The study seeks the biaxial strain in the (001) plane at which ZrHf3O8 (I-42m) has a mean nearest-neighbour distance of 2.0606 Å, within 0.0020 Å. We run PET-OMAD-S in UPET to find it. Runs are available at -2, -1, 0, +1 and +2 % and at no other setting.

The search begins at 0 %, which gives 2.0525 Å. It is known that stretching a crystal usually moves its atoms apart. As the present result is too low, the search continues with +2 % and finds 2.0713 Å. A straight line through the two latest points meets the target near +0.9 %. At +1 %, the closest available setting, we obtain 2.0620 Å. With this the search reaches 2.0606 Å within the tolerance and stops.